In this section I look among 15 crystals that contain silver for one whose formation energy is −2.43 eV/atom, to within 0.09 eV/atom. Each candidate was calculated in turn with PBEsol, using VASP 6.6.1. I begin with the mean nearest-neighbour distance of the candidates, known from earlier calculations and given in the table below.

```
candidate     structure  mean nearest-neighbour distance (Å)
ZnAg2SiSO3           Pc                                1.937
InAg2Sb          P4/mmm                                3.061
MgAg2GeSe4         Aem2                                2.468
Sc4Cu3AgO8         R-3m                                1.924
Mg3Ag          P6_3/mmc                                2.964
Cr3Ag2TeSe5S       P31m                                2.422
CsK3Ag4F12         P422                                2.321
Y3Ag2Ir           P-3m1                                2.991
InAgS2           Pna2_1                                2.479
AgAuPb8            C222                                2.935
Co2Ag2Si3Ge          Pm                                2.336
Ag2AuSb3           Fmm2                                2.822
CuAg               P3m1                                2.591
Ba2ZrHfAg4O8        P-1                                2.102
Ag3Au3Sb2           R3m                                2.883
```

Earlier results for crystals that contain silver show that those with a larger mean nearest-neighbour distance mostly have a higher formation energy. I use this to guide the choice of the next candidate.

The search starts with AgAuPb8. Its formation energy is 0.02 eV/atom.

As the value is too high, I went on to Sc4Cu3AgO8, whose mean nearest-neighbour distance of 1.924 Å is smaller. The calculation gives −2.40 eV/atom.

The search is over: this is the crystal that meets the target of −2.43 eV/atom.